We want to find the pressure at which C (diamond) attains a volume per atom of 5.56 Å³, to within 0.01 Å³. This is done with a series of calculations using LCBOP in LAMMPS. Runs can be made at 0, 3, 6, 9 and 12 GPa, but not at values in between or beyond these.

A first calculation at 0 GPa returns 5.66 Å³.

The result up to this point is too high. It is known that pressure lowers the volume per atom, so the setting has to be shifted accordingly, and with 6 GPa the calculation gives 5.59 Å³.

Drawing a straight line through the two latest results, we expect the target near 8.6 GPa. We therefore run at 9 GPa, the closest setting available, and obtain 5.56 Å³.

The result is close enough to the target value of 5.56 Å³ to fall within the tolerance, and the search is complete after three runs.